The task is to find the biaxial strain in the (0001) plane at which AlGa7P8 (P3m1) has a minimum direct gap of 1.79 eV, within 0.02 eV. The runs use PBEsol in VASP 6.6.1. Only the following settings are available: -3, -2, -1 and 0 %.

At 0 %, the first run gives 1.34 eV.
A value that is too low at an end setting leaves one direction open. The search takes that direction. -1 % gives 1.51 eV.
By a linear estimate the target lies near -2.6 %. The nearest setting available is -3 %. Result: 1.80 eV.
This lies within the tolerance. The search ends.